The aim is to find the thickness of a film with (001) faces at which IrW (Pmma) has a mean nearest-neighbour distance of 2.7104 Å, to within 0.0020 Å. The runs use PET-MAD-S 1.6 in UPET. The available settings are 4.9, 9.7, 14.6 and 19.4 Å, and no others.

At 14.6 Å, the result is 2.7060 Å. The value is below the target. To see which way the setting acts, we try 4.9 Å and get 2.6524 Å.

The result moved away from the target, so we go to the other side, at 19.4 Å, and get 2.7100 Å. That matches 2.7104 Å within the tolerance, so no more runs are needed.